Finding the biaxial strain in the (0001) plane that gives Mg4Zn3O7 (R-3m) a target band gap

The target is a band gap of 4.42 eV (within 0.01 eV) for Mg4Zn3O7 (R-3m). Calculations with mBJ in VASP locate the required biaxial strain in the (0001) plane. Crystal structures were relaxed beforehand with r2SCAN. The accessible settings are limited to -3, -2, -1 and 0 %.

Starting from -2 %, the result is 4.37 eV.

This is too low, and one run does not indicate the direction, so a second run at -1 % follows. It gives 4.32 eV.

From a straight line through the two latest results, the target lies near -3.0 %. We use -3 %, the closest setting, and obtain 4.41 eV.

Since this matches the target of 4.42 eV within the tolerance, no further runs are needed.